Which of 9 crystals of space group Cm has a minimum optical phonon frequency of 37.65 cm⁻¹, within 4.00 cm⁻¹? This was determined by calculating the minimum optical phonon frequency of one candidate at a time in UPET with PET-OMAD-S. Earlier calculations provide bulk modulus for all candidates, as summarised below.

```
candidate    bulk modulus (GPa)
AlGa6Sb2As5               58.28
Ga7Sb4As3                 52.71
Zr3HfC2N2                231.32
GaB2SbN2                  58.28
Cu3Ag2Pt                 154.89
Nb3V3CN5                 306.35
YScAlN3                  194.22
ScGaInN3                 147.13
Sb2As2Te5Se               38.80
```

Since earlier results for crystals of space group Cm show that a higher minimum optical phonon frequency is mostly found together with a higher bulk modulus, the candidates were chosen accordingly.

For YScAlN3, taken as the first candidate, 101.10 cm⁻¹ is obtained.

The value is too high. A candidate with a lower bulk modulus, AlGa6Sb2As5 at 58.28 GPa, was calculated next and yields 49.52 cm⁻¹.

Too high a value is obtained, so the search moves to a lower bulk modulus. Sb2As2Te5Se, at 38.80 GPa, gives 32.10 cm⁻¹.

The linear estimate based on the last two points gives a bulk modulus of about 45.01 GPa. Among the candidates not yet calculated, Ga7Sb4As3 is closest at 52.71 GPa. It gives 46.20 cm⁻¹.

No crystal meeting the criterion was identified in four runs. The required bulk modulus is estimated to lie between 38.80 GPa and 52.71 GPa, judging from the results obtained and the rule followed in the search. None of the candidates not yet computed has a value in that range. The best result was recorded for Sb2As2Te5Se: 32.10 cm⁻¹.